**Biaxial strain in the (100) plane required for a chosen volume per atom in Sc3InN4 (C2/m)**

We looked for the biaxial strain in the (100) plane that brings the volume per atom of Sc3InN4 (C2/m) to 12.22 Å³ (tolerance 0.02 Å³), calculating with PBE in VASP 6.6.1. Only -0.8, 0, +0.8 and +1.6 % can be used as settings for the runs.

We started at 0 %, which gives 11.91 Å³.

So far the result is too low, and stretching a crystal usually gives it more volume. That points to +0.8 %, which gives 12.06 Å³.

Drawing a straight line through the last two results suggests about +1.65 %. The nearest setting we can use is +1.6 %, giving 12.21 Å³.

That meets the tolerance, and the search finishes after three runs.

The full sequence of runs is set out below in the order in which they were made.

| strain (%) | volume per atom (Å³) |
|---|---|
| 0 | 11.91 |
| 0.8 | 12.06 |
| 1.6 | 12.21 |